Question: which of 13 crystals that contain carbon reaches a density of 7.3 g/cm³, to within 0.5 g/cm³? Candidates are run one after another with PBEsol in VASP 6.6.1.

The mean atomic mass is already known for every candidate and is listed below.

| candidate | structure | mean atomic mass (u) |
|---|---|---|
| ZrTa2SiC2 | P-3m1 | 84 |
| Ge4SnC | P3m1 | 70 |
| HfNb2CN2 | Imm2 | 67 |
| BaC2 | I4/mmm | 54 |
| TaW3C2 | P6_3/mmc | 126 |
| Zr2AgC | P6_3/mmc | 76 |
| Ti3NbSi2C2 | Pmm2 | 40 |
| Ta3NiC4 | Immm | 81 |
| SiGe3C4 | P-43m | 37 |
| Al5Ga3C2O8 | P1 | 28 |
| Ta2WCN2 | P3m1 | 98 |
| Mg3NiC4 | Immm | 22 |
| CaHfB4C4 | P4/m | 31 |

Since earlier results for crystals that contain carbon show a higher mean atomic mass mostly going with a higher density, the search follows that pattern when choosing candidates.

1. The search begins with Mg3NiC4, at 3.5 g/cm³.
2. Too low. We move to a higher mean atomic mass and try BaC2 (54 u), which gives 4.0 g/cm³.
3. The result is below the target, so the next candidate should have a higher mean atomic mass. Zr2AgC, with 76 u, comes out at 7.5 g/cm³.

This crystal is the one we were after, and the search ends.